# A crystal with the wanted electron affinity among films that contain aluminium

Here is how I searched 8 films that contain aluminium for an electron affinity of 2.460 eV, within 0.060 eV. The runs used HSE06@PBE in GPAW, one candidate at a time. The structures were relaxed with PBEsol before these calculations. Earlier calculations give the band gap for each candidate:

```
candidate            crystal structure                    film  band gap (eV)
AlP(11-20)                    wurtzite                   9.6 Å            2.6
Al2Si2O7(001)                     C2/c                   4.4 Å            5.6
LaAlH6(11-20)                     R-3m                   6.4 Å            3.5
AlIn2P3(010)                        Cc                  18.2 Å            1.8
Al4Ga2Sb3As3(11-20)                  –  9 Å, As at the surface            1.4
Al5AsP4(100)                       I-4                   8.7 Å            1.2
Al3Ga2AsP4(010)                     Cm                   3.9 Å            2.8
AlGa2In3As3P3(010)                  Cm                  12.2 Å            1.6
```

For films that contain aluminium, earlier results show a clear trend. A larger band gap usually means a smaller electron affinity. So I picked candidates with that in mind.

1. The first run was for AlGa2In3As3P3(010). It gave an electron affinity of 3.761 eV.
2. The value was too high, so the next candidate needed a larger band gap. LaAlH6(11-20) has 3.5 eV. Its result was 2.436 eV.

The answer is LaAlH6(11-20), with 2.436 eV. I needed two runs in total.